# On the biaxial strain in the (001) plane at which WO3 (P4/ncc) attains a set density

Target: a density of 7.295 g/cm³ for WO3 (P4/ncc), within 0.020 g/cm³, reached by adjusting the biaxial strain in the (001) plane. Each run is a PBEsol calculation in SIESTA. Only the settings -2, -1, 0, +1 and +2 % can be used for runs.

At 0 %, the first result is 7.193 g/cm³. The value so far is too low. Since stretching a crystal usually lowers its density, -2 % was run next. It gave 7.426 g/cm³. A straight line through the last two runs reaches the target at about -0.9 %. The nearest available setting, -1 %, gives 7.301 g/cm³. The target is reached within the tolerance, and the search is stopped.